**Biaxial strain in its plane and the film height of Hf3VSe8 (single layer)**

The question here is at which biaxial strain in its plane the film height of Hf3VSe8 (single layer) comes within 0.006 Å of 3.360 Å. I answered it with PET-OMAD-S calculations in UPET 0.3.1. My runs can be set up at -1.6, -0.8, 0, +0.8 and +1.6 % and nowhere else.

The first run, at 0 %, gives 3.303 Å. Since the result is too low and one run cannot show the direction, I ran a second calculation at -1.6 %. The result is 3.360 Å. With this result the search is finished, after two runs in total.